Locating the pressure at which ZnHgTeS (R3m) reaches a target lattice parameter c

ZnHgTeS (R3m): the pressure is sought at which the lattice parameter c equals 19.9804 Å within 0.0400 Å. Runs use PET-MAD-S 1.6 in UPET. Runs are available only at 0, 2, 4, 6 and 8 GPa.

The first run, at 4 GPa, gives 20.2768 Å.

The value is too high. Since pressure usually shortens the lattice parameters, the next setting is 8 GPa, which gives 19.9547 Å.

The target is 19.9804 Å, and this result is within tolerance. The search ends after two runs.